Goal: a mean nearest-neighbour distance of 1.634 Å for BeO (wurtzite), within 0.001 Å, by choice of strain along [0001] under uniaxial stress. The runs are done with PET-OMAD-S+D3(BJ) in UPET. Only the settings -1.6, -0.8, 0, +0.8 and +1.6 % are available for runs.

The search begins at 0 %, with a result of 1.636 Å. The value so far is too high. Since stretching a crystal usually moves its atoms apart, the next run uses -0.8 %. It gives 1.634 Å. The result lies within the tolerance, and the target of 1.634 Å is met after two runs.